Which of 9 crystals of space group P2 that contain germanium has a formation energy of -0.381 eV/atom, within 0.090 eV/atom? To find out, the formation energy was calculated for one candidate after another with PBE in GPAW.

Below is a table of the candidates with their mean atomic mass, which is already known.

| candidate | mean atomic mass (u) |
|---|---|
| GaGeBiTe4 | 123.1 |
| SiGeTeS3 | 54.1 |
| HfTi3Si6Ge2 | 53.0 |
| GeBiSbTe4 | 130.5 |
| SiGePbO6 | 44.9 |
| GeSnO4 | 42.6 |
| Hf2TiGeO8 | 50.5 |
| ZrTaSi2Ge2 | 78.9 |
| ZrSiGeO6 | 32.0 |

For crystals of space group P2 that contain germanium, earlier results suggest that a higher mean atomic mass usually goes with a higher formation energy. This trend helped to decide which candidate to try next.

I began with HfTi3Si6Ge2, which gives -0.482 eV/atom.

As this is too low, a crystal with a higher mean atomic mass was needed, and SiGeTeS3, at 54.1 u, gives -0.351 eV/atom.

This lies close enough to the target of -0.381 eV/atom, so the search ended with this crystal after two runs.